A wanted transverse speed of sound among crystals that contain oxygen

Here 12 crystals that contain oxygen are searched for a transverse speed of sound of 3.57 km/s, within 0.06 km/s. MACE-MPA-0 runs in MACE take them one after another.

Below, the volume per atom of each candidate, taken from earlier calculations.

| candidate | volume per atom (Å³) |
|---|---|
| Li2ZrWO6 (R3) | 11.286 |
| LaLu2YO6 (Pmn2_1) | 14.121 |
| NaLiCo2O4 (P2/m) | 9.222 |
| NaLiTa2O6 (Pmm2) | 12.745 |
| LuNbO4 (Pmc2_1) | 12.223 |
| NaZrTiBiO6 (Cm) | 16.976 |
| CsAgO (Cmcm) | 30.722 |
| Na5In3O4 (I4/mmm) | 17.367 |
| LiAgBi2O6 (R3) | 13.566 |
| LuGa2InO6 (P-3m1) | 12.046 |
| KLaZrO4 (P4/nmm) | 16.540 |
| TiSiPb2O6 (Fm-3m) | 11.557 |

The choice rests on earlier results for crystals that contain oxygen. There, the transverse speed of sound is mostly lower where the volume per atom is larger.

The first candidate is CsAgO. Its transverse speed of sound comes out as 1.27 km/s.

Too low. A crystal with a smaller volume per atom comes next: LuNbO4, at 12.223 Å³. It gives 2.92 km/s.

Below target, so NaLiCo2O4 is chosen for its smaller volume per atom of 9.222 Å³. It yields 3.64 km/s.

Joining the last two results by a straight line points to a volume per atom of roughly 9.514 Å³. Li2ZrWO6 lies nearest with 11.286 Å³ and yields 3.59 km/s.

That matches 3.57 km/s within the tolerance, so this is the crystal.